This memo tracks a search through 11 crystals that contain tin for a minimum direct gap of 1.381 eV, within 0.200 eV. Each candidate is run separately with r2SCAN in VASP.

From earlier calculations, the candidates have the following values of formation energy:

```
candidate            formation energy (eV/atom)
ZrSiSn2O6 (Amm2)                          -2.42
Si5Ge6Sn (Pm)                              0.05
Si6SnC7 (R3m)                             -0.11
LiSnN (P6_3mc)                            -0.30
Sr2ZrSnO6 (I4/m)                          -3.09
Mg3ZnSi2Sn2O12 (P1)                       -2.48
Hf2SnPb3O9 (Cm)                           -2.45
SnPb3Te4 (C2/m)                           -0.45
MgCdSn2O4 (Pm)                            -1.62
Mg2SiSnAs4 (I-4)                          -0.42
NaLaHfSnO6 (I-4)                          -3.00
```

Earlier work on crystals that contain tin gives a useful rule of thumb: higher formation energy, mostly smaller minimum direct gap. That is what steers the next pick. For the first candidate, Mg3ZnSi2Sn2O12, the minimum direct gap is 3.159 eV. That is too high, so we move to a crystal with a higher formation energy: SnPb3Te4, at -0.45 eV/atom. It gives 0.784 eV. The result is below target, so a lower formation energy is called for. MgCdSn2O4 has -1.62 eV/atom and comes out at 1.434 eV. So this is the one, and the search ends here.